At which pressure does the lattice parameter b of In2Ag2Si (Cm) come to 4.19 Å, within a tolerance of 0.01 Å? To answer this, a series of PET-MAD-S 1.6 calculations was run in UPET 0.3.1. Calculations are available only at 0, 4, 8 and 16 GPa, so the answer can be given only in terms of these settings.

The first setting tried is 16 GPa, which gives 3.99 Å. It is established that pressure usually shortens the lattice parameters. As the value found up to this point is too low, the search continued at 4 GPa, where the calculation gave 4.15 Å.

A straight line through the last two runs reaches the target at about 1.0 GPa. The nearest available setting is 0 GPa, which gives 4.20 Å. This falls within the tolerance around the target of 4.19 Å, so the search closes after three runs.